At which pressure does the maximum zone-centre phonon frequency without LO shift of Cs2PbO3 (Cmc2_1) come to 570.42 cm⁻¹, within 2.00 cm⁻¹? Calculations with PBEsol in Quantum ESPRESSO 7.5 answer this. At present, the runs are limited to 0, 1, 2 and 4 GPa.

A first calculation at 0 GPa yields 559.53 cm⁻¹. A first run at the edge of the range gave a value that was too low. Because settings remain on one side only, 2 GPa is tried next. It gives 578.90 cm⁻¹. A straight line through the last two runs reaches the target at about 1.1 GPa. The nearest available setting is 1 GPa, which gives 569.47 cm⁻¹. With the target of 570.42 cm⁻¹ met within the tolerance, the search ends.

Below is a record of each run described so far, listed in the order in which it was carried out.

| pressure (GPa) | max. phonon at Γ, no LO shift (cm⁻¹) |
|---|---|
| 0 | 559.53 |
| 2 | 578.90 |
| 1 | 569.47 |